### Search over pressure for a target lattice parameter b of Ta2O5 (Pmmn)

At which pressure does the lattice parameter b of Ta2O5 (Pmmn) reach 12.8839 Å, within 0.0100 Å? PBE calculations in SIESTA 5.4.2 are used to find out. Runs are restricted to 0, 3, 6 and 12 GPa, with no intermediate settings possible.

We start at 0 GPa and obtain 13.1105 Å. Because pressure usually shortens the lattice parameters, a value that is too high points to 3 GPa as the next setting. That run gives 13.0680 Å. The change was in the right direction but too small, so the next run is at 12 GPa. It gives 12.8840 Å. With the result this close to 12.8839 Å, within the tolerance, no further runs are needed. The search took three runs.